Selection by band gap from crystals of three elements

Target: band gap of 4.87 eV (tolerance 0.20 eV). Candidates: 10 crystals of three elements. Method: HSE06@PBE, GPAW, one candidate per run. Structure relaxation was carried out with r2SCAN prior to the calculations reported here.

Mean atomic mass of the candidates, known in advance:

\begin{tabular}{lrr}
\hline
candidate & structure & mean atomic mass (u) \\
\hline
GaIn3H12 & R-3m & 26.6 \\
AlBN2 & Pca2\_1 & 16.5 \\
Pb2SO5 & C2/m & 65.8 \\
Al5In3Sb8 & P3m1 & 90.8 \\
WMo2Sn6 & C222 & 120.9 \\
YNbO4 & C2/c & 41.0 \\
Ge2SiN4 & I-42d & 32.8 \\
KInTe2 & I4/mcm & 102.3 \\
PbZrO3 & cubic perovskite & 69.3 \\
MgInBr3 & Pnma & 75.8 \\
\hline
\end{tabular}

Trend used for selection, valid for crystals of three elements: a higher mean atomic mass usually goes with a smaller band gap, according to earlier results. WMo2Sn6 is calculated first. Result: 0.56 eV. Since the value is below the target, YNbO4 is chosen for its lower mean atomic mass (41.0 u). Result: 5.65 eV. Too high. Next candidate with a higher mean atomic mass: Pb2SO5 (65.8 u), result 4.28 eV. No untried candidate has a mean atomic mass in the interval from 41.0 u to 65.8 u, which is where the results so far and the search rule place the wanted crystal. The search therefore ended without finding it. The closest result was 4.28 eV, obtained for Pb2SO5.